Here the biaxial strain in the (100) plane is varied until the volume per atom of GaCdPd10As2 (Pmmm) lies within 0.01 Å³ of 15.59 Å³. Every run uses PET-OMAD-S and the program UPET. Only the settings -1, -0.5, 0, +0.5 and +1 % can be computed. Intermediate values are not available.

The first run, at 0 %, gives 15.47 Å³. It is known that stretching a crystal usually gives it more volume. With the present result too low, that points us towards +1 %, and the calculation there gives 15.59 Å³. That result is close enough to the target of 15.59 Å³, and the search ends after two runs.